I search 9 crystals of space group R3m for a band gap of 2.087 eV, within 0.040 eV, calculating each candidate in turn with PBE+D3 in CP2K.

The mean atomic mass of all candidates is known beforehand. It is given in the following table.

| candidate | mean atomic mass (u) |
|---|---|
| HgPbS2 | 117.98 |
| Cd2SeS | 83.96 |
| In4As3P | 89.38 |
| HgPbSe2 | 141.43 |
| Al3GaAs2P2 | 45.31 |
| AlGa6As4P3 | 59.85 |
| HgPbTe2 | 165.75 |
| CuCSN | 30.41 |
| Al5In2As5P2 | 57.22 |

Earlier results for crystals of space group R3m show that those with a higher mean atomic mass mostly have a smaller value of band gap. I use this to choose the next candidate.

I start with HgPbS2, which gives 0.537 eV. The result is below the target. Next is CuCSN, with a lower mean atomic mass of 30.41 u, which gives 2.106 eV. That matches the target of 2.087 eV within the tolerance, and I stop after two runs.